## Finding the biaxial strain in the (110) plane that gives YAl2InN4 (P-42m) a chosen minimum direct gap

For YAl2InN4 (P-42m), I searched for the biaxial strain in the (110) plane that gives a minimum direct gap of 2.915 eV within 0.010 eV, using calculations with HSE06@PBE in GPAW 26.7.0. The atomic positions and cell shapes come from a relaxation that I had done before with PBE. Only 0, +0.5, +1 and +1.5 % could be used as settings in my runs.

My first run, at 0 %, gave 2.963 eV.

The starting setting was already at the limit of the range, and the value was too high, so only one direction was left to search. The run with +0.5 % gave 2.920 eV.

That is close enough to the target of 2.915 eV, and the search ended after two runs.